The aim is to find the pressure at which InCuSe2 (I-42d) has a lattice parameter a of 5.7223 Å, within 0.0050 Å. Each run is a SevenNet-l3i5+D3(BJ) calculation in SevenNet. The available settings are 0, 1, 2, 3 and 4 GPa, and no others can be run.

Starting at 0 GPa, the calculation gives 5.7807 Å. So far the result is too high. It is known that pressure usually shortens the lattice parameters. This points to 1 GPa as the next setting, which gives 5.7508 Å. A straight line through the last two runs reaches the target at about 2.0 GPa. The nearest available setting is 2 GPa, which gives 5.7228 Å. This is within the tolerance, and the search ends after three runs.

All runs are collected here in the order they were carried out.

```json
[
  {"pressure (GPa)": 0, "a (Å)": 5.7807},
  {"pressure (GPa)": 1, "a (Å)": 5.7508},
  {"pressure (GPa)": 2, "a (Å)": 5.7228}
]
```